## Screening of films with (100) faces for ionisation energy

Which of 11 films with (100) faces has an ionisation energy of 7.95 eV, within 0.10 eV? To answer this, the ionisation energy is calculated for one candidate at a time with r2SCAN in VASP 6.6.1.

Earlier calculations give the mean nearest-neighbour distance of each candidate, as listed below.

```
candidate        crystal structure    film  mean nearest-neighbour distance (Å)
Ga3Sb2P(100)                  Imm2   8.3 Å                                 2.44
RbO(100)                      Immm   6.2 Å                                 2.15
Sr2MgWO6(100)                 I4/m   8.2 Å                                 1.99
Ta2ZnO6(100)              P4_2/mnm   9.5 Å                                 1.91
AlIn2As3(100)                I-4m2   6.3 Å                                 2.55
NaAlGe(100)                 P4/nmm   8.3 Å                                 2.72
SnPb2Te2Se(100)               Imm2   4.4 Å                                 2.88
YSc4N5(100)                   C2/m   9.3 Å                                 2.10
In5As4P(100)                 I-4m2   6.4 Å                                 2.61
In2O3(100)                    C2/m  17.4 Å                                 2.09
Pb2SeS(100)                 Pmn2_1   8.6 Å                                 2.80
```

Among films with (100) faces, a larger mean nearest-neighbour distance has mostly gone with a lower ionisation energy in earlier results. The choice of candidate follows this.

As a starting point, Sr2MgWO6(100) is calculated, giving an ionisation energy of 5.53 eV.

The value is below the target. Moving to a smaller mean nearest-neighbour distance, the search turns to Ta2ZnO6(100) (1.91 Å), which gives 7.98 eV.

The result matches the target of 7.95 eV within the tolerance, so this is the crystal that was looked for.